### Which of the point defects in crystals that contain antimony comes closest to the wanted defect formation energy

Among 10 point defects in crystals that contain antimony, one is sought whose defect formation energy equals 0.98 eV to within 0.08 eV. Candidates are calculated one by one with PET-OMat-S+D3(BJ) in UPET. The maximum shift of a host atom of each candidate is known from earlier calculations and is listed below.

\begin{tabular}{lrrr}
\hline
candidate & crystal structure & defect & max. shift of a host atom (Å) \\
\hline
Li3Sb & P6\_3/mmc & Li vacancy (11-fold site), +2.4\% biaxial strain in the (0001) plane, cell of 23 atoms & 0.226 \\
BiSb3Te3Se3 & R3m & Te interstitial, cell of 31 atoms & 1.416 \\
Cd2Sb2Te5 & P-3m1 & Te interstitial, cell of 37 atoms & 1.177 \\
Sb6Te8Se & Cm & Sb vacancy (site 4 of 6), cell of 29 atoms & 0.165 \\
SbSeBr & Pnma & Br-on-Se antisite, cell of 24 atoms & 0.271 \\
Bi5SbTe6 & P3m1 & Te vacancy (site 6 of 6), cell of 35 atoms & 0.250 \\
BiSbS3 & P2\_1/m & Sb vacancy, cell of 29 atoms & 0.261 \\
SnBi2Sb2Te7 & P-3m1 & Sn-on-Bi antisite, cell of 36 atoms & 0.054 \\
Bi3SbTe5S & Pm & Bi vacancy (site 2 of 3), cell of 29 atoms & 0.277 \\
Y3Au3Sb4 & I-43d & Au-on-Sb antisite, cell of 40 atoms & 0.073 \\
\hline
\end{tabular}

Among point defects in crystals that contain antimony, a larger maximum shift of a host atom has mostly gone with a higher defect formation energy in earlier results. The choice of candidates follows this.

The calculation for the Te interstitial in BiSb3Te3Se3, the first candidate, yields 1.68 eV. The result exceeds the target. The next candidate should have a smaller maximum shift of a host atom, and the Te interstitial in Cd2Sb2Te5, at 1.177 Å, is chosen. It yields 1.94 eV. The result for the Te interstitial in Cd2Sb2Te5 moved away from the target, against the rule of thumb. The maximum shift of a host atom is evidently not all that counts. The search continues. A value above the target calls for a smaller maximum shift of a host atom. The choice is the Bi vacancy in Bi3SbTe5S, whose maximum shift of a host atom is 0.277 Å, and its result is 1.83 eV. This is too high, so a crystal with a smaller maximum shift of a host atom is next: the Au-on-Sb antisite in Y3Au3Sb4, with 0.073 Å. It gives 1.03 eV. This is the crystal sought. The search ends after four runs.